For Zn4CdSe3S2 (R3m) I looked for the biaxial strain in the (0001) plane that gives a strain normal to the plane of -1.43 %, accepting a deviation of up to 0.20 %. The calculations were done with r2SCAN in VASP. For this check, calculations are possible at -2.4, -1.2, +1.2 and +2.4 % only, and I cannot add intermediate settings.

A first calculation at -1.2 % yields 0.82 %. Status: the value is too high. From physics, a crystal that is stretched in a plane usually gets thinner across it. I therefore ran +1.2 % next, which returned -0.78 %. From the last two runs, a linear estimate points to about +2.2 %, so I chose +2.4 % as the nearest available setting. It gives -1.57 %. That meets the target within tolerance. I ended the search after three runs.